At which biaxial strain in the (0001) plane does ZrHfAl4C5 (R3m) attain a density of 5.32 g/cm³, within 0.01 g/cm³? SevenNet-0 calculations in SevenNet 0.13.0 address this. We considered exclusively the values 0, +1, +2 and +3 %.

Initially, at 0 %, the value is 5.48 g/cm³.

At this stage the result is too high. It is known that stretching a crystal usually lowers its density. The search therefore moves to +1 %, which yields 5.40 g/cm³.

Next comes +2 %, the setting closest to the linear estimate of about +2.0 %. It gives 5.32 g/cm³.

This value is within the tolerance, and the search stops here after three runs.